Crystals of four elements with a desired effective hole mass

PBEsol calculations in VASP 6.6.1, one candidate at a time, are used to find which of 11 crystals of four elements reaches an effective hole mass of 1.45 mₑ within 0.05 mₑ. From earlier calculations, the candidates have the following band gaps:

| candidate | band gap (eV) |
|---|---|
| Ca6SeSO4 (P-3m1) | 0.99 |
| In4CdP4Se (R3m) | 0.41 |
| ZrHfN2F2 (P-4m2) | 3.39 |
| Cs2AgPCl6 (Fm-3m) | 0.69 |
| LaScPbO4 (I4mm) | 2.04 |
| MgIn2GeN4 (I-4) | 0.87 |
| MgCdB4H16 (Cmm2) | 4.40 |
| Ga2B2PN3 (Amm2) | 0.50 |
| Al4In4Sb7As (Fmm2) | 0.40 |
| K2Hg3Si2S8 (C2) | 1.57 |
| SiSnPb2O6 (R-3) | 1.40 |

The choice is guided by earlier results for crystals of four elements: those with a larger band gap mostly have a larger effective hole mass.

We start with SiSnPb2O6, whose effective hole mass comes out as 0.71 mₑ.

Since the value lies below the target, we turn to ZrHfN2F2, whose band gap is larger at 3.39 eV. It gives 1.47 mₑ.

The search stops here: this is the crystal sought.